**Finding a target formation energy among crystals that contain zirconium**

Target formation energy: -1.4441 eV/atom, within 0.1000 eV/atom. Candidates: 15 crystals that contain zirconium. Calculated one by one, PBEsol, the unnamed code. Candidates and their mean atomic mass, known in advance:

| candidate | structure | mean atomic mass (u) |
|---|---|---|
| Zr2TiN | P6_3/mmc | 61.1 |
| ZrTi3N4 | P4/mmm | 36.4 |
| Zr2Hf2NbO10 | R-3m | 52.8 |
| ZrNbSi2 | Immm | 60.1 |
| ZrHfSn | P-62m | 129.5 |
| ZrS | P4/nmm | 61.6 |
| Zr4Ti4CuAg3 | I4mm | 78.6 |
| ZrSi4Ge2C3 | P3m1 | 38.5 |
| ZrTiN2 | C2 | 41.8 |
| Zr3O | R-3c | 72.4 |
| ZrGeO4 | Cmmm | 38.0 |
| ZrHf2TiSi4 | Pmm2 | 76.1 |
| Zr4TeO7 | Pmm2 | 50.4 |
| Ca3ZrHf2O9 | P4/mmm | 47.5 |
| ZrHfCN | P4/mmm | 73.9 |

Among crystals that contain zirconium, earlier results link a higher mean atomic mass to a higher formation energy in most cases. The choice follows this.

Began with Zr4TeO7, which gives -3.0430 eV/atom. This is below the target, so a crystal with a higher mean atomic mass is next: Zr4Ti4CuAg3, with 78.6 u. It gives -0.0676 eV/atom. Linear estimate: mean atomic mass near 65.6 u. Nearest remaining candidate is ZrS, at 61.6 u. Got -1.6262 eV/atom. Under target, so higher mean atomic mass next. Candidate Zr3O, mean atomic mass 72.4 u. Result: -1.4793 eV/atom. This is the one. We stop here.